Search over biaxial strain in the (0001) plane for a target minimum direct gap of AlGaSbAs (R3m)

At which biaxial strain in the (0001) plane does the minimum direct gap of AlGaSbAs (R3m) reach 0.74 eV, within 0.02 eV? HSE06@PBE calculations in GPAW answer this. Before the property calculations, each structure was relaxed with PBE. You can run the calculation at -1, 0, +1 and +2 %, but at no other setting.

Starting point: +2 %, giving 0.68 eV. With the starting setting at one end of the range giving too low a value, all remaining candidates lie on one side. Running 0 % gives 0.84 eV. A straight line through the last two runs reaches the target near +1.3 %. The nearest available setting is +1 %, which gives 0.77 eV. Neither +1 % nor +2 %, two neighbouring settings, gives a result within the tolerance, although 0.74 eV lies between their results. +1 % comes closest with 0.77 eV. The interpolated setting is about +1.3 %.